The question is which of 12 films that contain titanium has a work function within 0.1 eV of 3.3 eV. Calculations with LDA in CP2K 2026.2 are made for one candidate after another.

Earlier calculations provide the mean nearest-neighbour distance of the candidates. The following table summarises them.

\begin{tabular}{lrrr}
\hline
candidate & crystal structure & film & mean nearest-neighbour distance (Å) \\
\hline
ZrTiMo2C4(010) & C2/m & 6.2 Å & 2.04 \\
TiN(110) & rock salt & 7.4 Å & 2.00 \\
TiGe2(010) & Fddd & 6.4 Å & 2.56 \\
Ti2C(001) & Fd-3m & 8.6 Å & 2.05 \\
TiMo(010) & Cmmm & 9.3 Å & 2.61 \\
TiNiSi(110) & half-Heusler & 5.9 Å & 2.29 \\
TiAg(110) & P4/nmm & 4.1 Å & 2.70 \\
TiAl2(001) & I4\_1/amd & 12.0 Å & 2.68 \\
Ti2AlMo(110) & Heusler & 11.1 Å & 2.63 \\
TiAl4(100) & C2/m & 10.9 Å & 2.68 \\
TiMoSi4(110) & F222 & 4.0 Å & 2.52 \\
ZrTiSi2(100) & Pmn2\_1 & 7.5 Å & 2.47 \\
\hline
\end{tabular}

Earlier results for films that contain titanium point to a relation between mean nearest-neighbour distance and work function. A larger mean nearest-neighbour distance mostly comes with a larger work function. The search is guided by this relation.

ZrTiSi2(100) is calculated first. The result is 4.0 eV. The result is above the target. The next candidate, Ti2C(001), has a smaller mean nearest-neighbour distance of 2.05 Å and gives 4.0 eV. Since the result is too high, TiN(110) is chosen next for its smaller mean nearest-neighbour distance of 2.00 Å. It yields 3.4 eV. The target was 3.3 eV, and this result lies within the tolerance. This crystal is therefore the one that was sought.